Finding the share of S replaced by Se that gives CdS (zinc blende) the wanted volume per atom

At what share of S replaced by Se does the volume per atom of CdS (zinc blende) come to 28.622 Å³ (within 0.200 Å³)? To find out, we ran revPBE calculations in GPAW. Runs can only be done at the following settings: 0, 25, 50, 75 and 100 %.

We start at 75 % and get 29.458 Å³. The value is too high, but one run does not show the direction. We try 50 % next and get 28.488 Å³. With that, the result is inside the tolerance and no further runs are needed.